Searching among films with (010) faces for a set value of electron affinity

The goal is to find, among 9 films with (010) faces, a crystal with an electron affinity of 3.626 eV. A deviation of 0.100 eV is accepted. The electron affinity of each candidate is computed separately with HSE06@PBE in GPAW. Before these calculations, all structures had been relaxed with PBEsol.

Earlier calculations give the band gap for every candidate. The following table lists them.

```
candidate,crystal structure,film,band gap (eV)
Sr2CN2Cl2(010),C2/m,8.5 Å,4.30
AlGaAsP(010),Pmc2_1,6.8 Å,1.89
Li2ZnGeO4(010),C2/m,7.3 Å,4.03
Li5BrCl4(010),Immm,7.7 Å,5.89
AlIn2P3(010),Imm2,6.1 Å,1.24
Al2In3As2P3(010),Cm,4.1 Å,2.51
Sn2PbO3(010),P2_1/m,7.9 Å,1.55
MgSiP2(010),Pna2_1,12.1 Å,2.43
AlGaSe3(010),Cm,3.8 Å,1.81
```

Among films with (010) faces, a larger band gap mostly goes with a smaller electron affinity. The search uses this rule to choose the next candidate.

Candidate one is Li5BrCl4(010). Its calculated electron affinity is 1.048 eV. This is too low. A crystal with a smaller band gap is next: MgSiP2(010), with 2.43 eV. It gives 3.689 eV. This is the crystal that was looked for. No further candidates need to be checked.